We have 13 crystals of three elements, and we want the one whose band gap comes to 4.02 eV, give or take 0.20 eV. Each candidate gets its own HSE06 calculation in PySCF. The crystal structures were relaxed beforehand with PBE, and these calculations start from those structures. To guide the choice we have the mean atomic mass for all candidates, as listed here.

```
candidate  structure  mean atomic mass (u)
GaAlN2          P3m1                    31
RbClO4         F-43m                    31
In3SbP2         P3m1                    88
InTlTe2       I4/mcm                   144
Ca3SnO         Pm-3m                    51
Pb2SbBr         P3m1                   154
Al4As3P         Amm2                    45
B2SbP          P-4m2                    44
In2PN          P-4m2                    69
TaNbP4            Cm                    66
ZnSnSb2        P-4m2                   107
SnSiO4         F-43m                    35
SiGeSn2         C2/m                    85
```

We can use a trend from earlier results: among crystals of three elements, when the mean atomic mass goes up, the band gap mostly goes down. So when the band gap should be smaller, we pick a candidate whose mean atomic mass is higher.

First up is TaNbP4, with a band gap of 0.00 eV.

This is below the target. The next crystal is GaAlN2, whose mean atomic mass of 31 u is lower. It gives 3.91 eV.

This result is close enough to 4.02 eV, which makes it the crystal we were after.